Adjusting strain along [001] under uniaxial stress to bring Ta2O5 (Cmmm) to a target density

Question: at which strain along [001] under uniaxial stress does the density of Ta2O5 (Cmmm) reach 7.72 g/cm³, within 0.02 g/cm³? I answer it with LDA calculations in SIESTA. The settings available to me are 0, +1.5, +3 and +4.5 %, and no others.

Run 1, at 0 %, gives 7.82 g/cm³.

Stretching a crystal usually lowers its density. With the current value too high, that points me to +3 %, and the run there gives 7.62 g/cm³.

The linear estimate from the last two runs is about +1.5 %. Nearest setting available: +1.5 %. Result: 7.71 g/cm³.

This is close enough to 7.72 g/cm³, and the search ends.